Searching crystals that contain oxygen for a given minimum direct gap

The aim is to find, among 14 crystals that contain oxygen, a crystal whose minimum direct gap is 3.76 eV, to within 0.10 eV. Candidates are calculated one after the other using HSE06 in VASP. Each crystal structure had first been relaxed with r2SCAN, and these calculations build on that. Each candidate's mean atomic mass is already available, as listed here.

| candidate | structure | mean atomic mass (u) |
|---|---|---|
| MgZnGe2O6 | C2/c | 33.1 |
| BaZrHfSnO6 | I-4 | 62.2 |
| KNbO3 | P4mm | 36.0 |
| ZrTiSn2O6 | Fm-3m | 47.3 |
| Zr3TiO8 | Amm2 | 37.5 |
| Sr3Zr2HfO9 | P4/mmm | 51.2 |
| SiSn6O8 | F-43m | 57.9 |
| AgNbO3 | cubic perovskite | 49.8 |
| Mg2Zn5O7 | R3m | 34.8 |
| CuBiO2 | Immm | 76.1 |
| LaSc2AlO6 | Pmn2_1 | 35.2 |
| TaVO5 | Cmcm | 44.6 |
| Ba2TiPbO6 | Amm2 | 62.6 |
| ZnO | R3m | 40.7 |

As a guide, earlier results show that crystals that contain oxygen with a higher mean atomic mass mostly have a smaller minimum direct gap.

First up is SiSn6O8, with a result of 2.57 eV.

The value falls short, so the search turns to ZrTiSn2O6, whose mean atomic mass is lower at 47.3 u. Its result is 2.69 eV.

That is below the target. Next comes KNbO3, with a lower mean atomic mass of 36.0 u, and it gives 3.83 eV.

This crystal is within the tolerance, and the search is complete.